We have 9 crystals that contain nickel and want the one with a transverse speed of sound of 3.0 km/s, allowing 0.1 km/s. The transverse speed of sound is calculated with MACE-MPA-0 in MACE for one candidate at a time.

Earlier calculations give the mean nearest-neighbour distance of each candidate, listed in the table below.

```
candidate,mean nearest-neighbour distance (Å)
AlNiRh (P3m1),2.4740
Co3NiTe4 (P2/m),2.6269
CoNiPd2Si4 (Pm),2.3349
FeCoNi2 (I-4m2),2.5129
NiRuBi2 (P-3m1),2.7395
CoNi6Pt (Pmm2),2.4909
NiAg11Sn3Sb (Pm),2.8914
NiPd5Si3 (Amm2),2.4360
Fe9NiPd2 (P4/mmm),2.5232
```

Among crystals that contain nickel, earlier results show the transverse speed of sound mostly falling as the mean nearest-neighbour distance rises: a larger mean nearest-neighbour distance usually means a lower transverse speed of sound. This guides the search.

The first candidate is Fe9NiPd2, and its transverse speed of sound comes out as 2.6 km/s. The result is below the target. We therefore pick a crystal with a smaller mean nearest-neighbour distance, NiPd5Si3 (2.4360 Å), and get 2.1 km/s. With NiPd5Si3, the result moved the wrong way. The rule of thumb does not always hold, so other things besides the mean nearest-neighbour distance matter. The search continues. We need a higher result, which points to a smaller mean nearest-neighbour distance. CoNiPd2Si4, with 2.3349 Å, gives 3.1 km/s. The result is within the tolerance, and this crystal is the one the search was after.